### Ga5InN6 (Cm): finding the share of Ga replaced by Al that gives a chosen mean nearest-neighbour distance

Which share of Ga replaced by Al gives Ga5InN6 (Cm) a mean nearest-neighbour distance of 1.9038 Å, within 0.0020 Å? To find out, we ran PBE+D3(BJ) calculations in CP2K at several settings. Only the settings 40, 60, 80 and 100 % were available for the runs.

We begin at 80 %, which yields 1.9120 Å. The first value is too high. A run at 60 % is needed to establish the direction, and it gives 1.9226 Å.

Based on a linear estimate through the last two runs, the target should lie at about 95 %. At 100 %, the nearest available setting, the result is 1.9040 Å. Since this matches the target of 1.9038 Å within the tolerance, no further runs are needed.

For reference, every run from the preceding steps is collected here in chronological order.

\begin{tabular}{lr}
\hline
share replaced (\%) & mean nearest-neighbour distance (Å) \\
\hline
80 & 1.9120 \\
60 & 1.9226 \\
100 & 1.9040 \\
\hline
\end{tabular}